The goal is to find the strain along [11-20] under uniaxial stress that gives SiTe2 (CdI2 type) a transverse strain of -0.377 %, within 0.080 %. Calculations with rVV10 in the unnamed code are used for this. Runs are possible only at the following settings: -2, -1, +1 and +2 %.

A first run is made at +2 %. It gives -0.808 %.

So far the result is too low. Since a crystal that is stretched in one direction usually shrinks across it, the next setting should be +1 %. The run with +1 % gives -0.399 %.

The target of -0.377 % is met within the tolerance. The search took two runs.